## Adjusting pressure to reach a target lattice parameter c in ScB2 (P6/mmm)

The aim is to find the pressure at which the lattice parameter c of ScB2 (P6/mmm) reaches 3.4697 Å, within 0.0080 Å, using PET-OMAD-S calculations in UPET. At present, the calculations can be carried out at 0, 5, 10, 15 and 20 GPa only.

The search begins at 0 GPa, which gives 3.4842 Å. At present the value is too high. Physics tells us that pressure usually shortens the lattice parameters, so 5 GPa comes next. Its result is 3.4439 Å. At this point the search stops with no setting inside the tolerance. For the neighbours 0 GPa and 5 GPa the results enclose 3.4697 Å, and the nearer one is 0 GPa, with 3.4842 Å. Drawing a straight line between the two results gives about 1.8 GPa for the target.